## Search for a wanted maximum zone-centre phonon frequency without LO shift among crystals that contain calcium

We look for a crystal with a maximum zone-centre phonon frequency without LO shift of 236 cm⁻¹, within 30 cm⁻¹, among 17 crystals that contain calcium. Candidates are calculated one at a time with PBEsol, using the unnamed code. The table below lists the mean nearest-neighbour distance of every candidate, taken from earlier calculations.

| candidate | structure | mean nearest-neighbour distance (Å) |
|---|---|---|
| Ca2FePbO6 | I4/m | 2.007 |
| CaAlGe | P-6m2 | 2.712 |
| SrCaTiPbO6 | I-4 | 2.078 |
| CaLa3As3S | P-6m2 | 2.883 |
| CaTe | NiAs type | 3.161 |
| SrCaSbI | P4/mmm | 3.163 |
| CaPbH4 | Pmn2_1 | 2.278 |
| CaLiSn | P-6m2 | 2.952 |
| CaCu2Sn2 | I4/mmm | 2.724 |
| Sr2CaGa3Ge3H3 | R3 | 2.099 |
| BaCa2F6 | P-3m1 | 2.354 |
| SrCaSbI | Pmmm | 3.165 |
| Ca4ClF7 | Pm | 2.281 |
| Ca2In2O5 | Pmm2 | 2.075 |
| CaZnO2 | R-3m | 2.239 |
| CaHf2PbO6 | Imm2 | 2.144 |
| CaNb2PbO6 | P4/mmm | 2.158 |

For crystals that contain calcium, earlier results indicate that the maximum zone-centre phonon frequency without LO shift is mostly lower where the mean nearest-neighbour distance is larger. The choice of candidates follows this trend.

1. The search begins with Ca2FePbO6. Its maximum zone-centre phonon frequency without LO shift is 614 cm⁻¹.
2. This is too high, so the next candidate has a larger mean nearest-neighbour distance: CaAlGe, whose mean nearest-neighbour distance is 2.712 Å. It gives 375 cm⁻¹.
3. A linear estimate from the last two results places the target near a mean nearest-neighbour distance of 3.122 Å. The closest remaining candidate is CaTe (3.161 Å), which gives 251 cm⁻¹.

This crystal meets the requirement, and the search ends here.